The aim here is to find the pressure at which the lattice parameter a of InTe (I4/mcm) reaches 7.917 Å, within 0.050 Å. The calculations use SevenNet-l3i5 in SevenNet 0.13.0. Calculations were possible only at 0, 2, 4, 6 and 8 GPa.

The first run, at 0 GPa, gives 8.675 Å. The value so far is too high. Since pressure usually shortens the lattice parameters, the next setting should lie on the side that corrects this, so we try 4 GPa, which gives 8.066 Å. Still short of the target after a step in the right direction, we move on to 6 GPa and get 7.907 Å. That is close enough to the target of 7.917 Å, and the search stops after three runs. From interpolation between the runs, exactly 7.917 Å corresponds to roughly 5.87 GPa.